Goal: pick, from 11 crystals that contain silicon, a crystal with a mean nearest-neighbour distance of 2.63 Å within 0.03 Å. The mean nearest-neighbour distance comes from PET-OMat-S runs in UPET, one candidate at a time. We have the mean atomic mass for all candidates in advance, as listed here.

| candidate | structure | mean atomic mass (u) |
|---|---|---|
| Ni4SiGeO8 | F-43m | 33.11 |
| ZrSi2N4 | Pm | 29.06 |
| HfSi4Ge5 | Cm | 65.40 |
| HfW2Si6 | C2/m | 79.41 |
| Ge2SiN4 | I-42d | 32.77 |
| TiPdSi4 | R-3m | 44.44 |
| Ni3PdSi8 | Pm-3m | 42.26 |
| NiIrSi2 | Pmm2 | 76.77 |
| HfTi2V2Si3 | Pmmm | 57.55 |
| Ni3Si | P6_3/mmc | 51.04 |
| SiGeO4 | P321 | 27.45 |

Earlier results for crystals that contain silicon show that a higher mean atomic mass mostly goes with a larger mean nearest-neighbour distance. This guides the choice of the next candidate.

The first candidate is Ge2SiN4, with a mean nearest-neighbour distance of 1.78 Å. Below target. Next comes NiIrSi2, with a higher mean atomic mass (76.77 u), and the result is 2.38 Å. The result falls short of the target. We move to a higher mean atomic mass and take HfW2Si6 (79.41 u), which yields 2.64 Å. The result lies within the tolerance, so this is the crystal we look for, found after three runs.